To find out at which thickness of a film with (10-10) faces the band gap of AlN (wurtzite) equals 2.743 eV within 0.008 eV, a series of PBEsol runs was made in VASP. We only have calculations at 5.4, 8.1, 10.8 and 13.5 Å, so those are the settings to choose from.

A first calculation at 10.8 Å comes out at 2.682 eV. This is too low. A single run can't tell us which way to move, so the next run is at 5.4 Å, giving 2.578 eV. The last step went the wrong way, so the next run is on the other side, at 13.5 Å. It gives 2.738 eV. That result is within the tolerance, which ends the search.